# How the biaxial strain in the (001) plane was adjusted to set the mean nearest-neighbour distance of Ga2NiPt (P4/mmm)

Our goal was a mean nearest-neighbour distance of 2.548 Å, within 0.001 Å, for Ga2NiPt (P4/mmm). The question was which biaxial strain in the (001) plane gave this, and we found out by calculation with PBEsol in VASP. We restricted ourselves to -1.2, 0, +1.2 and +2.4 %, because no calculations could be carried out at any other setting.

At 0 %, the first calculation gave 2.553 Å.

We were too high at this stage. Since stretching a crystal usually moves its atoms apart, we moved to -1.2 %, on the side that should correct this. That run gave 2.548 Å.

The value lay within the tolerance, and the search was complete after two runs.